This section locates the pressure at which the calculated minimum direct gap of Zr2HfGeO8 (Amm2) equals 2.68 eV, within 0.01 eV. All runs use LDA in VASP. Prior relaxation of the structures used r2SCAN. Only the settings 0, 1.5, 3, 4.5 and 6 GPa are admissible for the calculations.

The first run, at 1.5 GPa, gives 2.62 eV.
This is too low, and one run does not show which direction raises it. A second run at 4.5 GPa gives 2.68 eV.
This value falls inside the tolerance, which concludes the search.